Let's search 12 crystals that contain barium for one whose bulk modulus comes to 64.17 GPa, within 5.00 GPa, calculating one candidate at a time with SevenNet-0 in SevenNet 0.13.0.

Here is the formation energy for every candidate, taken from earlier calculations:

| candidate | formation energy (eV/atom) |
|---|---|
| Ba2TaSbO6 (P4/mmm) | −2.507 |
| BaSO4 (Cmcm) | −2.274 |
| Ba3ZrSn2O9 (P4/mmm) | −2.583 |
| Ba2SrCaAg4Bi4 (C2/m) | −0.642 |
| Ba4Zr2SnPbO12 (I4/mmm) | −2.628 |
| BaSr3In4O10 (P1) | −2.132 |
| BaPbSeS (R3m) | −1.333 |
| BaZr2SnO6 (Pmm2) | −2.854 |
| BaZrTi2O7 (Imma) | −3.034 |
| BaPbO3 (Imma) | −1.748 |
| BaZrAl2O6 (P4/mmm) | −2.868 |
| BaLuAl4Ge4 (P2/m) | −0.364 |

Here is what guides the choice: among crystals that contain barium, a higher formation energy mostly goes with a lower bulk modulus, going by earlier results.

1. The search opens with BaZrTi2O7, with a bulk modulus of 159.06 GPa.
2. The result exceeds the target, and the search turns to a higher formation energy. The choice is BaPbSeS, at −1.333 eV/atom, which yields 40.34 GPa.
3. If the change between the last two results were linear, the target would sit at a formation energy of about −1.674 eV/atom. Among those left, BaPbO3 is closest at −1.748 eV/atom. It gives 92.73 GPa.

Between −1.748 eV/atom and −1.333 eV/atom: that's the formation energy the wanted crystal should have, judging by the results and the rule we followed. Unfortunately, none of the untried candidates has a formation energy in that interval, so there's nothing left to pick. Of the three runs we made, the one that got nearest was for BaPbSeS, at 40.34 GPa.